In this exercise, the biaxial strain in the (0001) plane is varied until the volume per atom of Ti3Nb2W3N8 (P3m1) lies within 0.03 Å³ of 10.68 Å³. The volume per atom is calculated with r2SCAN in VASP 6.6.1. Keep in mind that calculations are possible at 0, +1, +2 and +3 % only.

A first calculation at 0 % yields 10.19 Å³. So far the result is too low, and it is known that stretching a crystal usually gives it more volume. The search therefore continues with +1 % and obtains 10.35 Å³. Taking a straight line through the last two points, the target falls at about +3.1 %. Running at the nearest setting, +3 %, gives 10.69 Å³. That is close enough to 10.68 Å³ to lie within the tolerance, so the search stops after three runs.